The aim is to find the biaxial strain in the (001) plane at which Zn2CdS3 (I-4m2) has a mean nearest-neighbour distance of 2.384 Å, within 0.001 Å. The runs were made with r2SCAN in VASP. Calculations can be run only at the settings 0, +0.75, +1.5 and +2.25 %, so the answer has to be taken from among these values.

At 0 %, the first run yields 2.375 Å. Here the value is too low, and stretching a crystal usually moves its atoms apart. This points to +1.5 % as the next setting, which yields 2.384 Å. This is close enough to the target to fall within the tolerance, and the search finishes with two runs.